This search looks for the biaxial strain in the (010) plane that gives GeSnN2 (Ima2) an effective hole mass of 0.608 mₑ, within 0.005 mₑ. All runs use PBE in VASP 6.6.1. The available settings are -3, -1.5, 0, +1.5 and +3 %. No others can be run.

First setting -3 %. The value comes out as 0.574 mₑ. Run one was at an extreme setting. The value was below the target. Only one direction is left to search. -1.5 % was tried next. Result: 0.610 mₑ. This is close enough. The search is complete after two runs. Between the runs, interpolation gives about -1.58 % for exactly 0.608 mₑ.